In this example we had 12 films with (10-11) faces and wanted to find one with an ionisation energy of 6.2 eV, within 0.1 eV. We calculated the ionisation energy with r2SCAN in VASP 6.6.1, one candidate at a time. Before these calculations, the crystal structures had been relaxed with PBEsol. The band gap of each candidate was already known from earlier calculations. We listed these values in the table below.

| candidate | crystal structure | film | band gap (eV) |
|---|---|---|---|
| B6As(10-11) | R-3m | 9.7 Å | 0.3 |
| GaInO3(10-11) | R-3 | 8.6 Å | 1.7 |
| SrAl2Si2(10-11) | P-3m1 | 6.5 Å | 0.2 |
| Ge(10-11) | P6_3/mmc | 10.7 Å, H-capped | 0.9 |
| TeSe2(10-11) | – | 10 Å, Se at the surface | 0.3 |
| TiZnO3(10-11) | R-3 | 8.4 Å | 3.1 |
| La2O3(10-11) | P-3m1 | 11.8 Å | 1.3 |
| TiO2(10-11) | P6_222 | 7.8 Å | 3.9 |
| TeS2(10-11) | – | 10 Å, S at the surface | 0.5 |
| Li2ZrN2(10-11) | P-3m1 | 10.0 Å | 1.6 |
| Si(10-11) | P6_3/mmc | 10.3 Å, H-capped | 1.1 |
| MgGeO3(10-11) | R-3 | 8.2 Å | 2.9 |

Our choice was guided by earlier results for films with (10-11) faces. In those, a larger band gap had mostly come with a higher ionisation energy.

The search started with Li2ZrN2(10-11). The calculation gave 3.6 eV. This was too low, so next we chose a crystal with a larger band gap: TiZnO3(10-11), whose band gap is 3.1 eV. It gave 7.0 eV. A straight line through the last two results put the target at a band gap of about 2.7 eV. Of the candidates left, MgGeO3(10-11) came nearest (2.9 eV), and it gave 6.2 eV. Its result fell within the tolerance of the target, and we ended the search after three runs.